### Search over the pressure for a target change in volume per atom of Cu2IrReN6 (R-3)

The pressure at which the change in volume per atom of Cu2IrReN6 (R-3) reaches -4.449 %, within 0.200 %, is sought by calculations with PET-OMat-S in UPET. No settings other than 4, 8, 12 and 16 GPa were considered in the runs.

At 8 GPa, the first run yields -3.050 %.

With the value too high and only one run available, the direction is unknown. A second run is therefore made at 16 GPa, giving -5.725 %.

A linear estimate from the last two runs places the target at about 12.2 GPa, so the nearest available setting, 12 GPa, is used. It gives -4.428 %.

With this, the tolerance is satisfied. In total, three runs were made.

For reference, the runs are collected below in chronological order.

| pressure (GPa) | change in volume (%) |
|---|---|
| 8 | -3.050 |
| 16 | -5.725 |
| 12 | -4.428 |